Calculations with PBE in VASP are used to find, among 9 films that contain gallium, a crystal whose minimum direct gap equals 2.0 eV to within 0.1 eV. Only one candidate is calculated at a time. For each candidate, the mean nearest-neighbour distance has been obtained in earlier calculations. These values are collected in the table below.

| candidate | crystal structure | film | mean nearest-neighbour distance (Å) |
|---|---|---|---|
| Al3Ga2As2P3(100) | Imm2 | 4.0 Å | 2.333 |
| Al2GaAsN2(100) | P2_1 | 10.3 Å | 1.995 |
| Al2Ga2InAs5(11-20) | R3m | 6.2 Å | 2.491 |
| GaAl3N4(11-20) | P3m1 | 7.9 Å | 1.859 |
| GaIn2N3(100) | Cmc2_1 | 15.6 Å | 2.032 |
| Ga3In2As5(11-20) | R3m | 6.3 Å | 2.517 |
| ScAl2GaN4(110) | P4mm | 8.6 Å | 2.020 |
| ScGaO3(11-20) | R-3 | 7.8 Å | 1.947 |
| Ga3Sb2As(110) | – | 13 Å, As at the surface | 2.604 |

In earlier results for films that contain gallium, the mean nearest-neighbour distance and the minimum direct gap mostly change in opposite directions. This relation, limited to films that contain gallium, served as a guide in the search.

For GaAl3N4(11-20), the first candidate, the minimum direct gap is calculated to be 2.3 eV.

With the result above the target, ScGaO3(11-20) is selected next for its larger mean nearest-neighbour distance of 1.947 Å. This yields 3.0 eV.

The rule of thumb is not followed by ScGaO3(11-20), whose result moved away from the target. Factors other than the mean nearest-neighbour distance therefore play a role, and the search is continued. With the result above the target, Al3Ga2As2P3(100) is selected next for its larger mean nearest-neighbour distance of 2.333 Å. This yields 2.0 eV.

This crystal is thus the one sought, and no further candidates were calculated. In total, three runs were made.